This page records a search among 11 crystals of space group Pm that contain ruthenium for a transverse speed of sound of 3.17 km/s (tolerance 0.04 km/s). Calculations were done one by one with PET-OMat-S in UPET. The volume per atom of each candidate is already known from earlier calculations, and I list it in the table below.

| candidate | volume per atom (Å³) |
|---|---|
| Ni2Ru2Si3Ge | 13.334 |
| PtRuSiGe | 15.137 |
| Ni3RuSi4 | 12.543 |
| Pt2Ru2Si3Ge | 14.767 |
| Al5NiCuRu3 | 13.202 |
| PdRu3Ge4 | 15.347 |
| CoNiRhRu | 12.610 |
| Pd2Ru2Si3Ge | 14.662 |
| Co2PdRuGe4 | 14.614 |
| Ni3RuSi2Ge2 | 13.312 |
| Ni2Ru2SiGe3 | 13.965 |

For crystals of space group Pm that contain ruthenium, earlier results point to a pattern: a larger volume per atom usually comes with a lower transverse speed of sound. That is what I went by here.

The first candidate is Pt2Ru2Si3Ge, and its transverse speed of sound comes out as 2.83 km/s. That is too low, so next is a crystal with a smaller volume per atom: Ni2Ru2SiGe3, with 13.965 Å³. It gives 2.73 km/s. Ni2Ru2SiGe3 broke the rule of thumb, moving away from the target, so volume per atom is only a rough guide. The search continued. Since the result is below the target, I picked CoNiRhRu, with a smaller volume per atom of 12.610 Å³. Its result is 3.15 km/s. That is close enough to 3.17 km/s, so the search ends with this crystal.